## Control of the lattice parameter c of TaGaAs2Br2 (Pm) through the pressure

Calculations with GPAW at the PBE+D3(BJ) level were used to find the pressure for which the lattice parameter c of TaGaAs2Br2 (Pm) lies within 0.0040 Å of 6.4739 Å. Only a fixed set of settings could be run, namely 0, 0.5, 1 and 1.5 GPa.

My first calculation was made at 0 GPa and gave 6.5558 Å. The last result was too high, and because pressure usually shortens the lattice parameters, the following run used 0.5 GPa. It returned 6.5255 Å. A straight line through the last two runs reaches the target at about 1.35 GPa. The nearest available setting is 1.5 GPa, and it gave 6.4723 Å. Since this value lies within the tolerance, no further runs were needed, and the search took three runs in total.